### Locating a required maximum atomic spin moment among crystals that contain thulium

Aim: to find which of 12 crystals that contain thulium has a maximum atomic spin moment of 1.29 μB, within 0.02 μB. The maximum atomic spin moment is calculated with PBE in VASP, one candidate at a time.

The table below lists the mean nearest-neighbour distance of each candidate, taken from earlier calculations.

| candidate | structure | mean nearest-neighbour distance (Å) |
|---|---|---|
| LaTm | WC type | 3.6846 |
| TmCo2Si2 | I4/mmm | 2.4149 |
| TmSb | rock salt | 3.1203 |
| TmN | rock salt | 2.4128 |
| TmHg | CsCl type | 3.2448 |
| TmSb | NiAs type | 3.1501 |
| TmAg2B2C | I4/mmm | 1.9695 |
| TmMg | CsCl type | 3.3397 |
| TmAu | CsCl type | 3.1225 |
| TmYAg2 | Heusler | 3.1584 |
| NaTmO2 | I4_1/amd | 2.2914 |
| TmMn2B2C | I4/mmm | 1.8861 |

Earlier results for crystals that contain thulium show that those with a larger mean nearest-neighbour distance mostly have a smaller maximum atomic spin moment. This guides the choice of candidates.

The search starts with TmAu, which gives 1.33 μB. Too high. Moving to a larger mean nearest-neighbour distance, the search takes TmYAg2, whose mean nearest-neighbour distance is 3.1584 Å, and obtains 1.33 μB. Above target. Next: TmHg, larger mean nearest-neighbour distance (3.2448 Å). Result: 1.28 μB. The crystal sought has thus been found, and the search is complete.